**Search among crystals that contain terbium for a target elastic constant C12**

An elastic constant C12 of 127.58 GPa, to within 4.00 GPa, is the aim of a search among 9 crystals that contain terbium. Candidates are calculated one at a time with PET-OMat-S in UPET 0.3.1. For each candidate, the formation energy from earlier calculations is shown in the table.

| candidate | formation energy (eV/atom) |
|---|---|
| TbGaAg2 (Heusler) | -0.324 |
| TbLuTe2 (R-3m) | -1.212 |
| TbCoAgB2 (I-4m2) | -0.063 |
| TbYGa4 (P6/mmm) | -0.655 |
| TbNiSb (half-Heusler) | -0.900 |
| TbN (rock salt) | -1.730 |
| TbYZr2Cu4Ru4 (P3m1) | -0.248 |
| TbYZn4 (P6/mmm) | -0.403 |
| TbBi (rock salt) | -0.864 |

For crystals that contain terbium, a higher formation energy has mostly been found together with a higher elastic constant C12. The next candidate is chosen on this basis. The search starts with TbLuTe2, giving 36.80 GPa. The value lies below the target. The next candidate, TbCoAgB2, has a higher formation energy (-0.063 eV/atom) and yields 129.65 GPa. This crystal is therefore the one sought, and the search is ended.